### Crystals of four elements: crystal with a given transverse speed of sound

Task: among 15 crystals of four elements, find one with a transverse speed of sound of 3.04 km/s (tolerance 0.06 km/s). Method: MACE-MPA-0, in MACE, one candidate per run. The mean atomic mass of each candidate is already known:

```
candidate            mean atomic mass (u)
SiGePbC (P3m1)                         80
HfTi2VO8 (Pm)                          38
Sr2ZrOsO6 (P4/mmm)                     55
Pd3PtSi2Ge2 (Pm)                       89
ZnBeCdS3 (P3m1)                        47
Sr3CaZn2N4 (Amm2)                      49
CdHgSeS (P3m1)                        106
SmGa2FeNi (I-4m2)                      81
Zr2Ta5NbSi4 (Cmm2)                    108
Zr3Al3NiCu2 (P-62m)                    60
KYSO (P2/m)                            44
Zn3Cd2Se4S (R3m)                       77
Al4GeSb2Te (I-42m)                     69
CaPbC2O6 (R-3)                         37
Na2Al3AgO6 (C2/c)                      28
```

Earlier results for crystals of four elements show that those with a higher mean atomic mass mostly have a lower transverse speed of sound. This guides the choice among the candidates.

First, Pd3PtSi2Ge2. Result: 2.28 km/s. Too low. Next candidate, lower in mean atomic mass: Zr3Al3NiCu2 (60 u), with 3.05 km/s. This crystal is the one sought, and the search ends.